Among 13 films with (10-10) faces, the search looks for one with an ionisation energy of 5.615 eV, within 0.080 eV. Each candidate is calculated separately with HSE06@PBE in GPAW. Before these calculations, all structures had been relaxed with PBE.

For each candidate, the band gap is already known from earlier calculations:

| candidate | crystal structure | film | band gap (eV) |
|---|---|---|---|
| AlInS3(10-10) | R-3 | 3.7 Å | 3.0 |
| ZnO(10-10) | wurtzite | 8.5 Å | 2.6 |
| GaAs(10-10) | wurtzite | 14.1 Å | 1.2 |
| SiGe3(10-10) | P6_3mc | 3.5 Å, H-capped | 2.4 |
| Li3Al2GaO6(10-10) | P31m | 13.9 Å | 3.5 |
| SiGe(10-10) | R-3m | 6.9 Å, H-capped | 2.2 |
| CdTe(10-10) | wurtzite | 16.2 Å | 1.7 |
| MgS(10-10) | P6_3mc | 10.5 Å | 1.4 |
| K2PtF6(10-10) | P-3m1 | 5.1 Å | 4.6 |
| CsInI2(10-10) | P-3m1 | 4.5 Å | 3.0 |
| CsTlI2(10-10) | P-3m1 | 13.5 Å | 3.6 |
| GaInS3(10-10) | R32 | 7.4 Å | 2.2 |
| In2AsP(10-10) | – | 8 Å, P at the surface | 1.5 |

Among films with (10-10) faces, a larger band gap mostly goes with a higher ionisation energy, according to earlier results. This guides the choice of candidates.

First calculated is K2PtF6(10-10). Its ionisation energy comes out as 7.147 eV.

Since the value is above the target, a crystal with a smaller band gap is chosen next. This is CsInI2(10-10), at 3.0 eV, and it gives 5.550 eV.

The value meets the target 5.615 eV within the tolerance, so this crystal is the result of the search.